I tried to identify which of 12 crystals of space group R-3m has a transverse speed of sound matching 4.41 km/s within 0.10 km/s. For this I ran PET-MAD-S 1.6 calculations in UPET, one candidate at a time.

The table below lists the volume per atom of each candidate, taken from earlier calculations.

```
candidate,volume per atom (Å³)
ZnSiN2,8.5
ZrAg,20.4
TiNbSi2,16.4
GaIn4N5,12.0
ScGaSb2,24.9
RbLuF4,16.3
TaSiC2,9.8
Tl2BrCl,35.2
YIn4N5,12.9
SrCdF4,14.5
Ta2Nb2WC5,11.0
CdSn2As2,24.8
```

Among crystals of space group R-3m, a larger volume per atom mostly goes with a lower transverse speed of sound, according to earlier results. This helped me decide which candidate to try.

1. My first calculation was for Tl2BrCl, with a result of 0.94 km/s.
2. Because the result was too low, I looked for a smaller volume per atom and chose Ta2Nb2WC5 at 11.0 Å³. I got 3.38 km/s.
3. To bring the result up, I went to ZnSiN2, which has a smaller volume per atom (8.5 Å³). Its result was 4.43 km/s.

This crystal is the one I was looking for, so the search ended there.